The aim is to find, among 11 crystals of space group Pmn2_1, one with a minimum optical phonon frequency of 61 cm⁻¹ (tolerance 4 cm⁻¹). Candidates are calculated one by one using PET-OMat-S in UPET.

For each candidate, the bulk modulus is already known from earlier calculations and is given here.

| candidate | bulk modulus (GPa) |
|---|---|
| FeMoAs2 | 135.0 |
| CoNiB2 | 276.5 |
| NiRuGe2 | 156.3 |
| NdCoB2 | 122.0 |
| In2SbAs | 42.2 |
| ScNbGe2 | 115.5 |
| BaCaH4 | 32.0 |
| HfVSi2 | 160.9 |
| ScTaRu2Si2 | 192.9 |
| Ag2As2PBr | 36.4 |
| Sc2SiPb | 69.2 |

The choice was guided by earlier results for crystals of space group Pmn2_1: where the bulk modulus is higher, the minimum optical phonon frequency is mostly higher as well.

A first calculation for ScTaRu2Si2 returns 91 cm⁻¹. As the result exceeds the target, the next candidate has a lower bulk modulus. FeMoAs2 (135.0 GPa) yields 83 cm⁻¹. To bring the value down, a candidate with a lower bulk modulus is needed. ScNbGe2, whose bulk modulus is 115.5 GPa, gives 88 cm⁻¹. The rule of thumb fails for ScNbGe2: its result is further from the target than before. Bulk modulus therefore cannot be the only factor, and the search continues. With the result too high, the next choice is Sc2SiPb, which has a lower bulk modulus (69.2 GPa). The calculation gives 59 cm⁻¹. This crystal is therefore the one sought, and the search ends here.